The question is which share of Ga replaced by Al brings the mean nearest-neighbour distance of InGaZnO4 (R3m) to 1.9850 Å, within 0.0020 Å. Calculations with SevenNet-l3i5 in SevenNet 0.13.0 answer it. The available settings are 0, 33.3, 66.7 and 100 %. No others can be run.

At 0 %, the first result is 2.0097 Å.

The first setting lay at the edge of the range. The resulting value was too high. The search could only continue in one direction. It continued with 33.3 %. The value there is 1.9855 Å. This matches the target within the tolerance. The search ends here.